The search is for one of 8 crystals that contain hafnium with a Debye temperature of 508.1 K, give or take 10.0 K. Each candidate is calculated in turn with PET-OMat-S in UPET 0.3.1.

We can start from earlier results, which give the following values of mean nearest-neighbour distance for the candidates.

```
candidate     structure  mean nearest-neighbour distance (Å)
HfNi2       cubic Laves                                 2.58
Hf3W5N8            Pmm2                                 2.18
ZrHfNb4           F-43m                                 2.94
HfNiSi2            Pmma                                 2.45
MgHfTlAg          F-43m                                 3.01
HfCrAs4              Cm                                 2.59
Hf3VN4             Imm2                                 2.19
HfTaCo4Si4         Cmmm                                 2.35
```

The choice is guided by a pattern seen earlier in crystals that contain hafnium. Those whose mean nearest-neighbour distance is larger mostly have a lower Debye temperature.

First up is HfTaCo4Si4, and its Debye temperature is 455.8 K.

The value lies below the target. A crystal with a smaller mean nearest-neighbour distance should help, so Hf3VN4 (2.19 Å) is next, giving 505.3 K.

So this is the crystal we set out to find, and it took two runs to get there.